The task is to determine the pressure that brings the band gap of SiGeO4 (C2/m) to 3.25 eV, allowing a deviation of 0.01 eV. Each run is a PBEsol calculation in Quantum ESPRESSO 7.5. Consider only 0, 1.5, 3 and 6 GPa, since runs at any other setting are not possible here.

The run at 0 GPa returns 2.96 eV. At the outermost setting the value is too low. The remaining candidates all lie on one side, and the next is 1.5 GPa. This run gives 3.03 eV. The line through the two most recent results meets the target at roughly 6.2 GPa. Rounded to an available setting, this is 6 GPa, giving 3.24 eV. The tolerance is satisfied, and the search is complete.

The complete sequence of runs is summarized below.

| pressure (GPa) | band gap (eV) |
|---|---|
| 0 | 2.96 |
| 1.5 | 3.03 |
| 6 | 3.24 |